### Search among crystals that contain tellurium for a wanted band gap

The aim is to identify, among 11 crystals that contain tellurium, one with a band gap of 0.9 eV (within 0.1 eV), calculating candidates one after another with HSE06@PBE in GPAW. For every crystal, the structure entering these calculations had first been relaxed with LDA. Below, the candidates are listed together with their mean atomic mass, which is known beforehand.

\begin{tabular}{lr}
\hline
candidate & mean atomic mass (u) \\
\hline
Zn3BeCd4Te8 (Pm) & 105 \\
Zn4TeSe2S (Amm2) & 72 \\
ZnCd2Te2Se (Imm2) & 104 \\
Mg5HgTe6 (P3m1) & 91 \\
Ba2YGaTe5 (Cmc2\_1) & 119 \\
Cs2TeCl6 (Fm-3m) & 67 \\
Mg4TeSe2S (Amm2) & 52 \\
MgCdTe2 (P3m1) & 98 \\
BeTe (zinc blende) & 68 \\
KTlTeCl6 (F-43m) & 65 \\
NaLiZn3Te4 (F-43m) & 82 \\
\hline
\end{tabular}

Earlier results for crystals that contain tellurium show that those with a higher mean atomic mass mostly have a smaller band gap. This trend guided the choice of candidates.

Calculation starts with Cs2TeCl6, which gives 3.2 eV. Too high. A crystal with a higher mean atomic mass is chosen, Ba2YGaTe5 (119 u), and gives 0.9 eV. Because this result lies within the tolerance, this crystal is the one sought, identified after two runs.